# Finding the biaxial strain in the (001) plane that gives ZrHfN2 (C2/m) a target mean nearest-neighbour distance

We search for the biaxial strain in the (001) plane that brings the mean nearest-neighbour distance of ZrHfN2 (C2/m) to 2.240 Å within 0.001 Å, using PET-OMAD-S in UPET 0.3.1. Runs are available at -1, -0.5, 0, +0.5 and +1 % and at no other setting.

The first run, at 0 %, gives 2.235 Å. It is known that stretching a crystal usually moves its atoms apart. As the present result is too low, the search continues with +1 % and finds 2.245 Å.

The last two runs define a straight line that hits the target at about +0.50 %. We calculate at the nearest available setting, +0.5 %, which gives 2.240 Å. This is within the tolerance, so the search ends.